Finding the shear strain between [110] and [001] that gives MgO (rock salt) a chosen band gap

The question here is at which shear strain between [110] and [001] the band gap of MgO (rock salt) reaches 4.11 eV, within 0.01 eV. I answered it with PBE+D4 calculations in CP2K. Runs are possible only at the following settings: 0, +1.5, +3 and +4.5 %.

At +3 %, the first run gives 4.18 eV. This value is too high. One run does not show which way to go. So a second run is made at +1.5 %. It gives 4.24 eV. Following a straight line through the last two points, the target lies near +4.7 %. The next run is therefore at +4.5 %. It gives 4.11 eV. The target of 4.11 eV is met within the tolerance. The search took three runs.